Locating the share of Ta replaced by Ti at which Ta (bcc) attains a given density of states near the Fermi level

We sought the share of Ta replaced by Ti at which the density of states near the Fermi level of Ta (bcc) reaches 2.2 states/eV per atom to within 0.1 states/eV per atom, using PBE calculations in ABINIT 10.8.3. Runs are available at 0, 25, 50, 75 and 100 % and at no other settings.

At 50 %, the initial run gave a value of 1.8 states/eV per atom.

The value is too low, and one point alone does not indicate the direction of the trend. A second run at 25 % gave 1.6 states/eV per atom.

The last step moved in the wrong direction, so the next calculation was made on the other side, at 75 %. It gave 1.9 states/eV per atom.

The value moved towards the target without reaching it. A further calculation at 100 % returned 2.3 states/eV per atom.

With this value inside the tolerance, the search was concluded.

Interpolating between the runs, exactly 2.2 states/eV per atom would be reached at about 93.8 %.

The table below lists all runs described above in the order in which they were carried out.

| share replaced (%) | DOS within 0.4 eV of the Fermi level (states/eV per atom) |
|---|---|
| 50 | 1.8 |
| 25 | 1.6 |
| 75 | 1.9 |
| 100 | 2.3 |